Which of the crystals of four elements meets a set effective hole mass

Among 11 crystals of four elements, one with an effective hole mass of 0.683 mₑ, within 0.020 mₑ, was sought. Candidates were calculated one after another with r2SCAN in VASP.

For reference, the candidates' band gaps from earlier calculations were as follows.

```
candidate          band gap (eV)
In2Ag2Te3S (C2)            0.575
Cs2YAgI6 (P4/mmm)          0.441
AlGa2InSb4 (Cm)            0.544
Al3In2As4P (Cm)            1.538
Zn4CdSeS4 (Cm)             2.106
Ti2SiGeO8 (Immm)           1.629
Al6As3P2N (Cm)             0.738
LaNbSn2O6 (R-3)            2.400
MgCdHgS3 (P3m1)            1.138
Sc2BeP2S (P-6m2)           0.728
Al4As2PN (Cm)              0.398
```

For crystals of four elements, earlier results indicated that the effective hole mass was mostly larger when the band gap was larger. Candidates were picked on that basis.

Candidate 1, Al3In2As4P, gave an effective hole mass of 0.401 mₑ.

Below target, so the search moved to a larger band gap: Zn4CdSeS4 (2.106 eV) gave 0.393 mₑ.

Against expectation, Zn4CdSeS4 moved the result away from the target, showing that the band gap did not account for everything. The search continued. Since the value fell short of the target, LaNbSn2O6 was chosen for its larger band gap of 2.400 eV. Its result was 0.690 mₑ.

After three runs, LaNbSn2O6 gave 0.690 mₑ, meeting the target of 0.683 mₑ.